Target: an electron affinity of 3.697 eV (within 0.020 eV) for GaAlN2 (R3m). The thickness of a film with (11-20) faces is varied and each setting is calculated with PBEsol in VASP. The answer is limited to the computed settings, which are 4.7, 6.3, 7.8 and 9.4 Å.

Starting at 7.8 Å, the run gives 3.764 eV. The value lies above the target, and a probe at 9.4 Å follows to find the direction. It returns 3.698 eV. With this run the target of 3.697 eV is reached within the tolerance, after two runs in all.